### Ta4WMo3N8 (C2/m): finding the biaxial strain in the (010) plane that gives a chosen mean nearest-neighbour distance

For Ta4WMo3N8 (C2/m), the mean nearest-neighbour distance depends on the biaxial strain in the (010) plane. Runs with PBEsol in VASP are used to find where it equals 2.203 Å, within 0.002 Å. Only the settings 0, +0.75, +1.5 and +2.25 % can be computed.

We begin at 0 %. The result is 2.183 Å. At this stage the value is too low. Because stretching a crystal usually moves its atoms apart, the search moves to +1.5 %. The result is 2.198 Å. The last two runs define a straight line. It meets the target at roughly +2.00 %, so the next run is at +2.25 %. The value is 2.206 Å. The search ends without a setting that meets the tolerance. The target of 2.203 Å is bracketed by the results for +1.5 % and +2.25 %, which are neighbours. Of these, +2.25 % comes closest, with 2.206 Å. Between the two results, a straight line meets the target near +1.97 %.